# Finding the shear strain between [001] and [110] that gives MoSi2 (I4/mmm) the wanted mean nearest-neighbour distance

For MoSi2 (I4/mmm), I want to know at which shear strain between [001] and [110] the mean nearest-neighbour distance equals 2.5705 Å to within 0.0020 Å. I run VASP with r2SCAN at a series of settings to find out. I can only run calculations at the following settings: 0, +1.8, +3.6 and +5.4 %.

My first calculation was at 0 %. The result is 2.5860 Å. Since the first value, taken at one end of the available settings, was too high, the remaining candidates all lie on a single side. Next comes +3.6 %, and it gives 2.5707 Å. Since this is within the tolerance, no further runs were needed.